For MgZnO2 (R-3m), I searched for the thickness of a film with (11-20) faces that brings the electron affinity to 4.245 eV ± 0.020 eV. All runs used LDA in SIESTA. Structural relaxation was done separately, with PBE, before these runs. Calculations can be carried out at 4.6, 6.1, 7.6 and 9.1 Å and at no other setting.

I began with a run at 9.1 Å, which gave 3.902 eV. Because the first result was too low at the extreme setting, only one side of the range is left to search. I took 7.6 Å next and obtained 3.983 eV. I continued in the same direction to 6.1 Å, since the previous step had not gone far enough. It gave 4.009 eV. That moved toward the target but fell short. Going further, to 4.6 Å, gave 4.240 eV. The result lies within the tolerance of the target, so no further runs are needed.